This workflow searches for the biaxial strain in the (001) plane that brings the in-plane stress of Ta2CrC3 (Immm) to 5.5 GPa (tolerance 1.0 GPa). Each run is a PBEsol calculation in VASP. Calculations can be carried out only at -2, -1, +1 and +2 %, so any answer is restricted to these settings.

At +2 %, the initial run yields 11.8 GPa.
At this point the result is too high. It is known that more stretching needs more tensile stress, so the search moves to -1 %, obtaining -6.5 GPa.
A linear estimate from the last two results puts the target at roughly +1.0 %, so the next run is at +1 %. It gives 6.1 GPa.
As this falls within the tolerance, the search is complete after three runs.